The task: find, among 10 crystals that contain magnesium, a crystal whose maximum zone-centre phonon frequency without LO shift is 398 cm⁻¹ within 20 cm⁻¹. We run PET-OMat-S in UPET 0.3.1, one candidate at a time.

Here is the mean nearest-neighbour distance of each candidate, as found in earlier calculations.

```
candidate            mean nearest-neighbour distance (Å)
Sr2MgWO6 (I4/m)                                    2.100
YMg3Si2 (P6/mmm)                                   2.814
MgCo6Si3Ge3 (P-6m2)                                2.384
MgNiTe4 (P2_1/c)                                   2.680
Mg2CrB6 (P6/mmm)                                   1.970
Mg5TeSe4 (I-4m2)                                   2.626
MgPbSe2 (I4/mcm)                                   2.797
Mg3Zn3Ga4N8 (C2)                                   1.997
MgCd (CsCl type)                                   3.043
Mg7SeS6 (Imm2)                                     2.474
```

Earlier results for crystals that contain magnesium show that those with a larger mean nearest-neighbour distance mostly have a lower maximum zone-centre phonon frequency without LO shift. We use this to choose the next candidate.

1. The first candidate is Mg5TeSe4, and its maximum zone-centre phonon frequency without LO shift comes out as 311 cm⁻¹.
2. Too low, which points to a smaller mean nearest-neighbour distance. Mg7SeS6, at 2.474 Å, gives 394 cm⁻¹.

So this crystal is the one we were looking for.